## Finding the strain along [100] under uniaxial stress that gives ZrTi4N5 (I4/m) a chosen density

At what strain along [100] under uniaxial stress does the density of ZrTi4N5 (I4/m) come to 5.863 g/cm³, within 0.008 g/cm³? I answered this with PET-MAD-S 1.6 calculations in UPET. Only a fixed set of settings was available for the calculations, namely -2.4, -1.2, 0, +1.2 and +2.4 %, so the answer has to be one of these.

I started at 0 %, which gives 5.784 g/cm³.

It is known that stretching a crystal usually lowers its density. As the result up to this point was too low, this pointed towards -2.4 %, which gave 5.868 g/cm³.

Since this is within the tolerance, the search stopped at this point, having taken two runs.

If the runs are interpolated, a value of exactly 5.863 g/cm³ would occur at roughly -2.26 %.